Looking through crystals of three elements for the required band gap

The question is which of 10 crystals of three elements has a band gap of 2.80 eV, within 0.10 eV. I answer it by calculating the candidates one after another with PBE0 in VASP. The starting point was a set of structures relaxed earlier with PBEsol. The following table lists the known mean atomic mass for each candidate.

```
candidate          mean atomic mass (u)
Ru2TeSe3 (P2_1)                    94.4
HgCdSe2 (P3m1)                    117.7
CaTiO3 (Amm2)                      27.2
LiRuN (P6_3mc)                     40.7
Sc2CdSe4 (I-4)                     74.0
Mg2SeS (P4/mmm)                    39.9
CaAuAs (P6_3/mmc)                 104.0
Mg4AsI5 (P-62m)                    80.7
YScO3 (P6_3/mmc)                   36.4
Y2SeO2 (P-3m1)                     57.8
```

Earlier results for crystals of three elements show that those with a higher mean atomic mass mostly have a smaller band gap, and I used this to guide my choice. First I calculated YScO3, and the band gap is 5.69 eV. Since the result is too high, I moved to Ru2TeSe3, whose mean atomic mass is higher at 94.4 u. The result is 1.62 eV. Drawing a straight line through the two latest results suggests a mean atomic mass of roughly 77.6 u. The closest remaining crystal is Mg4AsI5, at 80.7 u, which yields 2.57 eV. From a linear estimate over the last two runs, the mean atomic mass should be about 77.4 u. The closest remaining candidate is Sc2CdSe4 at 74.0 u, which gives 3.64 eV. After four runs, I have not found the crystal I was looking for. From the results so far and the rule behind the search, it should have a mean atomic mass between 74.0 u and 80.7 u, but none of the candidates I have not yet tried falls in that range. The closest result was that of Mg4AsI5, at 2.57 eV.